Tuning the volume per atom of CrTeO6 (P4mm) by pressure

This study addressed the pressure required for a volume per atom of 11.632 Å³ in CrTeO6 (P4mm), within 0.060 Å³. The volume per atom was calculated with PET-MAD-S 1.6 using UPET 0.3.1. Only the settings 0, 5, 10 and 20 GPa were available for the calculations.

The first run, at 10 GPa, gave 12.182 Å³.

Because pressure lowers the volume per atom and the last result was too high, the search proceeded to 20 GPa. This run gave 11.658 Å³. The target of 11.632 Å³ was thus met within the tolerance, and no further runs were made.